Suppose we need a crystal with a minimum direct gap of 5.039 eV, within 0.200 eV, and we have 16 crystals of three elements to choose from. The minimum direct gap is calculated with PBEsol in VASP, one candidate at a time. For each candidate we also know the formation energy from previous calculations. These values are collected in the following table.

```
candidate	formation energy (eV/atom)
Al8SbAs7 (Pm)	-0.38
Pb3P2O8 (R-3m)	-1.96
BaNiO3 (P6_3mc)	-1.81
RbClO4 (Cmcm)	-0.76
VBS4 (I-4)	-0.43
BC2N (P222_1)	-0.26
ZrGeO4 (P2_1/m)	-2.57
Pb3TeSe2 (P-3m1)	-0.48
TaSbO4 (I-4m2)	-2.16
Mg5CdSe6 (P3m1)	-1.11
CsClO4 (F-43m)	-0.77
HfSiO4 (P6_3mc)	-3.12
Na3Cl2F (I4/mmm)	-2.06
ScInO3 (I4/mcm)	-2.04
NaSbSe2 (R-3m)	-0.63
Pb8Se5S3 (P2/m)	-0.54
```

Earlier results for crystals of three elements show that those with a higher formation energy mostly have a smaller minimum direct gap, and we can use this to guide our choice.

A first calculation for BaNiO3 gives 1.156 eV. That falls short of the target, so we move to a lower formation energy and calculate ZrGeO4 (-2.57 eV/atom). The result is 3.857 eV. Estimate by straight line: formation energy ≈ -2.90 eV/atom. Next HfSiO4 (-3.12 eV/atom): 4.923 eV. This crystal therefore meets the target of 5.039 eV within the tolerance, and the search stops after three runs.